### Screening crystals that contain nickel for a target Debye temperature

Target: a Debye temperature of 310.4 K, within 5.0 K, among 15 crystals that contain nickel. Each candidate is calculated separately with EAM in LAMMPS. For reference, the mean atomic mass of each candidate, known beforehand:

```
candidate,structure,mean atomic mass (u)
Fe4Co3Ni,I4/mmm,57.36
Ni2Pd,P-6m2,74.60
Co3NiPdPt,Pmm2,89.50
Co2Ni2Pd,R-3m,68.33
Ni4Pd,C2/m,68.24
Fe2Ni9Pt,P-3m1,69.58
CoNi2Pd3,Amm2,82.60
Fe2Co2Ni,Imm2,57.65
NiAg4,I4/m,98.03
Fe2Ni9Pt,P4/mmm,69.58
NiCuPt,P3m1,105.77
Ni5Cu3,R-3m,60.51
Ni2Pd,P-3m1,74.60
Fe3Co3Ni2,P2/m,57.72
Ni8W,I4/mmm,72.60
```

The choice leans on earlier results for crystals that contain nickel, where a higher mean atomic mass has mostly meant a lower Debye temperature. The first run is for Fe2Ni9Pt (P4/mmm): 390.2 K. That's too high, so next is a crystal with a higher mean atomic mass: Co3NiPdPt, at 89.50 u. It gives 316.9 K. Too high. Going to a higher mean atomic mass, I picked NiAg4 (98.03 u), which gives 251.8 K. Nothing found after three runs. The goal was 310.4 K, and the results point to a mean atomic mass somewhere between 89.50 u and 98.03 u. No candidate left to try sits in that range. The nearest value came from Co3NiPdPt, with 316.9 K.